We are looking for a crystal among 11 films that contain titanium whose work function is 4.7 eV, give or take 0.1 eV. Each candidate is calculated separately with LDA in CP2K.

From earlier calculations we already know the mean nearest-neighbour distance of every candidate. The values are collected here:

```json
[
  {"candidate": "TiSi2(001)", "crystal structure": "Cmcm", "film": "9.0 Å", "mean nearest-neighbour distance (Å)": 2.44},
  {"candidate": "Ti2AlMo(110)", "crystal structure": "Heusler", "film": "6.7 Å", "mean nearest-neighbour distance (Å)": 2.63},
  {"candidate": "TiCu(001)", "crystal structure": "P4/nmm", "film": "17.5 Å", "mean nearest-neighbour distance (Å)": 2.54},
  {"candidate": "Ti5VN6(100)", "crystal structure": "C2/m", "film": "6.3 Å", "mean nearest-neighbour distance (Å)": 2.01},
  {"candidate": "TiAl2Cu(100)", "crystal structure": "Pmn2_1", "film": "4.1 Å", "mean nearest-neighbour distance (Å)": 2.48},
  {"candidate": "Ti2SiGe(100)", "crystal structure": "C2/m", "film": "8.7 Å", "mean nearest-neighbour distance (Å)": 2.58},
  {"candidate": "Ti2SiGe3(100)", "crystal structure": "C2", "film": "8.7 Å", "mean nearest-neighbour distance (Å)": 2.53},
  {"candidate": "Ti4CN(100)", "crystal structure": "I-4m2", "film": "4.2 Å", "mean nearest-neighbour distance (Å)": 2.04},
  {"candidate": "TiSi(010)", "crystal structure": "Cmmm", "film": "12.3 Å", "mean nearest-neighbour distance (Å)": 2.60},
  {"candidate": "TiGe2(010)", "crystal structure": "Fddd", "film": "8.5 Å", "mean nearest-neighbour distance (Å)": 2.55},
  {"candidate": "TiCoSi(001)", "crystal structure": "Pnma", "film": "10.2 Å", "mean nearest-neighbour distance (Å)": 2.32}
]
```

Within films that contain titanium, earlier results link the two properties. Crystals with a larger mean nearest-neighbour distance mostly have a larger work function, and we pick the next candidate with this in mind.

Our first candidate, Ti5VN6(100), gives a work function of 3.2 eV. To bring the result up, we choose Ti2AlMo(110), whose mean nearest-neighbour distance of 2.63 Å is larger. Its result is 4.7 eV. This crystal meets the target of 4.7 eV within the tolerance, so we stop after two runs.